Which of 12 crystals that contain molybdenum has a Young's modulus of 201.62 GPa, within 10.00 GPa? Candidates are calculated one by one, using PET-OMat-S in UPET. The formation energy of each candidate is known from earlier calculations and is listed below.

```
candidate           formation energy (eV/atom)
CoCuRhMo (I-4m2)                         0.084
TiMoN2 (P-3m1)                          −1.009
Ta2NbMoP4 (P3m1)                        −0.864
FeNi2Mo (P4/mmm)                        −0.001
Ni3Ag4Mo (R3m)                           0.307
Nb2NiWMo4 (P4/nmm)                       0.081
AlCo6Mo (P4/mmm)                        −0.131
Ta2WMoC4 (Amm2)                         −0.246
W5Mo2 (C2/m)                            −0.008
NbWMo2 (Cmmm)                           −0.047
Zr2Ru3MoSi3 (Amm2)                      −0.749
TiTaW5Mo (R3m)                          −0.067
```

Earlier results for crystals that contain molybdenum show that those with a higher formation energy mostly have a lower Young's modulus. This guides the choice of candidates.

The first candidate is Ta2WMoC4, with a Young's modulus of 468.01 GPa. Since the value is too high, the search moves to a higher formation energy and takes Ni3Ag4Mo (0.307 eV/atom), which yields 98.66 GPa. The straight line through the two latest results meets the target at a formation energy of about 0.153 eV/atom. Among the remaining crystals CoCuRhMo, with 0.084 eV/atom, is closest, and its result is 204.87 GPa. That identifies the crystal sought. The search is complete after three runs.